### Mean nearest-neighbour distance of SrTe (rock salt) as a function of share of Te replaced by Se

The question addressed is at which share of Te replaced by Se the mean nearest-neighbour distance of SrTe (rock salt) comes to 3.16 Å, within 0.01 Å. It is answered with PBE calculations in CP2K. Only the settings 0, 25, 50, 75 and 100 % are available for runs.

At 0 %, a value of 3.35 Å is obtained in the first run. 50 % was chosen next and gave 3.27 Å. It was selected because the first run, made at an extreme setting, gave a value that was too high, which leaves only the settings on one side.

The direction of the last step was correct, though not sufficient. At 75 %, further along, 3.22 Å is obtained. Since the target was approached but not reached, the next run is made further on, at 100 %, giving 3.16 Å. The tolerance is met, and the search is concluded after four runs.